### Picking a crystal by its band gap among crystals that contain sulfur

We search 17 crystals that contain sulfur for a band gap of 2.19 eV, within 0.09 eV, calculating one candidate after another with PBEsol+D3(BJ) in Quantum ESPRESSO. The crystal structures were relaxed beforehand with PBEsol, a different method from the one used here.

The mean atomic mass of each candidate is already known and listed here.

```
candidate	structure	mean atomic mass (u)
Hg7Se3S4	R3m	126
Cd3SeS2	P3m1	80
Na8Se3S	Pm-3m	38
MgCd3Se2S2	Cmm2	73
Zn7Se3S4	R3m	59
Na4SeS	P4/mmm	34
Zn2SeS	P3m1	60
Mg4Te2SeS	Pm	58
La8Se3S5O4	P1	79
Zn3SeS2	P3m1	57
LiCuAgS2	I-4m2	48
Zn6TeSeS4	P3m1	61
CdS	zinc blende	72
ZnCd3Se2S2	Cmm2	78
MgZn3S4	P3m1	44
KLaS2	R-3m	61
Cd2HgS3	Imm2	87
```

Earlier results for crystals that contain sulfur show that those with a higher mean atomic mass mostly have a smaller band gap. We use this to choose the next candidate.

The first candidate is Mg4Te2SeS, and its band gap comes out as 1.55 eV.

Below the target, so a lower mean atomic mass is next: MgZn3S4 with 44 u. Result: 2.25 eV.

The search stops with this crystal, since it is the one we were looking for.